For La3ScO6 (R3), the biaxial strain in the (0001) plane is sought at which the mean nearest-neighbour distance comes to 2.1852 Å within 0.0010 Å. The runs use PET-OMAD-S+D3(BJ) in UPET 0.3.1. Calculations are available only at the following settings: -0.8, 0, +0.8 and +1.6 %.

Starting at 0 %, the value comes out as 2.1921 Å. The value so far is too high. Since stretching a crystal usually moves its atoms apart, the next run uses -0.8 %, which gives 2.1852 Å. The value falls inside the tolerance around the target, 2.1852 Å, and the search ends.